The task is to find the share of O replaced by N at which Sc2SiGeO7 (Cm) has a lattice parameter c of 4.913 Å. A deviation of 0.003 Å is allowed. Each run uses SevenNet-l3i5 in SevenNet. Only a fixed set of settings is available. These are 0, 4.76, 7.14 and 14.29 %.

A first run at 0 % gives 4.861 Å. The first run used the setting at one end of the range, and its result was too low. Only settings on one side of it are left. The next run uses 7.14 %. It gives 4.888 Å. The last two runs give a linear estimate of about 13.8 %. The nearest available setting is 14.29 %. There we get 4.914 Å. This result matches 4.913 Å within the tolerance. So the search is complete.